The aim of this search is to find the pressure at which the lattice parameter a of TaNbAsP (Imm2) reaches 3.3060 Å, within 0.0020 Å. Each run is an LDA calculation in VASP. Only the settings 0, 2.5, 5, 7.5 and 10 GPa can be computed.

The search starts at 0 GPa, where the result is 3.3496 Å. Because pressure usually shortens the lattice parameters, and the value so far is too high, the workflow moves to 2.5 GPa. This run gives 3.3378 Å.

A linear estimate from the last two results places the target near 9.2 GPa. The next run is therefore at 10 GPa, the closest setting available, and it gives 3.3060 Å. This result is within the tolerance, so the search ends here.

The runs discussed so far appear below, listed in the order in which they were made.

| pressure (GPa) | a (Å) |
|---|---|
| 0 | 3.3496 |
| 2.5 | 3.3378 |
| 10 | 3.3060 |